# Crystals that contain tellurium screened by formation energy

Which of 8 crystals that contain tellurium has a formation energy of −0.4510 eV/atom, within 0.0080 eV/atom? We calculate the formation energy with PBE+D3 in SIESTA, one candidate at a time. The mean nearest-neighbour distance of each candidate is known from earlier calculations and is listed in the table below.

| candidate | structure | mean nearest-neighbour distance (Å) |
|---|---|---|
| Mg4TeS3 | Pm | 2.502 |
| In3Sb3Te5SeS3 | Cm | 2.818 |
| Sb2TeSeS | R3m | 2.899 |
| ZnCdTeSe | R3m | 2.576 |
| BiSbTe2Se | Cm | 3.019 |
| MgZn4Te5 | R3m | 2.680 |
| BiSbTe3 | P2/m | 3.085 |
| Cd2PbTe3 | P3m1 | 2.896 |

Earlier results for crystals that contain tellurium show that those with a larger mean nearest-neighbour distance mostly have a higher formation energy, and we use this to guide the choice.

First, BiSbTe2Se is calculated, with a result of −0.2551 eV/atom. The result lies above the target, so we pick Cd2PbTe3, whose mean nearest-neighbour distance of 2.896 Å is smaller. Its result is −0.2940 eV/atom. Since the result is above the target, the next candidate should have a smaller mean nearest-neighbour distance. We choose In3Sb3Te5SeS3 (2.818 Å), which gives −0.3356 eV/atom. From a straight line through the two most recent results, the target corresponds to a mean nearest-neighbour distance of about 2.602 Å. The closest remaining crystal is ZnCdTeSe (2.576 Å), with a result of −0.4527 eV/atom. So ZnCdTeSe is the crystal we were looking for, with a result of −0.4527 eV/atom.